Using PBEsol+D3(BJ) in SIESTA, we calculate the band gap of Al4Ga2As3P3 (Pm) at several settings of the biaxial strain in the (001) plane, looking for the one that gives 1.065 eV within 0.008 eV. Before these calculations, the crystal structures had been relaxed with a different method, r2SCAN. Runs are available at -1.5, -1, -0.5 and 0 % and at no other settings.

A first calculation at 0 % yields 1.218 eV. The value from the first run, made at the end of the range, is too high. The remaining settings all lie on one side, so −1 % comes next. It yields 1.121 eV. The straight line through our last two points crosses the target near −1.58 %. Running at −1.5 %, the closest setting, gives 1.061 eV. We are now close enough to the target of 1.065 eV, and the search is complete after three runs.

The runs described so far are summarised below, in the order in which they were done.

| strain (%) | band gap (eV) |
|---|---|
| 0 | 1.218 |
| −1 | 1.121 |
| −1.5 | 1.061 |